Screening crystals that contain magnesium by minimum direct gap

Which of 11 crystals that contain magnesium has a minimum direct gap of 2.8 eV, within 0.1 eV? Candidates are calculated one at a time, using PBEsol in FLEUR MaX-R8.1. Structure relaxation used a different method: PBE. Below, each candidate appears with its known mean atomic mass.

```
candidate   structure  mean atomic mass (u)
MgZnO2         Pmn2_1                 30.42
MgO2             R-3m                 18.77
MgZn3Te4         Pmm2                 91.36
MgS            P6_3mc                 28.18
LiMgP           P-62m                 20.74
BaMg2Sb2        P-3m1                 85.89
MgHgTeSe         Pmm2                107.87
MgCdSe2          P3m1                 73.66
Mg3CdO4         Pm-3m                 31.17
Mg2Cd2TeS3       P3m1                 62.15
SrMg2P2         P-3m1                 39.64
```

For crystals that contain magnesium, mean atomic mass and minimum direct gap tend to move in opposite directions. Earlier results show a higher mean atomic mass mostly paired with a smaller minimum direct gap. This steers the choice. Candidate one is MgHgTeSe. Result: 0.3 eV. This undershoots. The search turns to MgS, whose mean atomic mass is lower at 28.18 u. The result is 3.2 eV. By a linear estimate, the target lies near a mean atomic mass of 39.17 u. The next candidate is SrMg2P2 (39.64 u), the closest left. It gives 2.1 eV. A straight line through the last two results points to a mean atomic mass of roughly 32.35 u. Among those left, Mg3CdO4 is nearest with 31.17 u. Its result is 2.8 eV. This crystal fits the requirement. No further candidates are needed.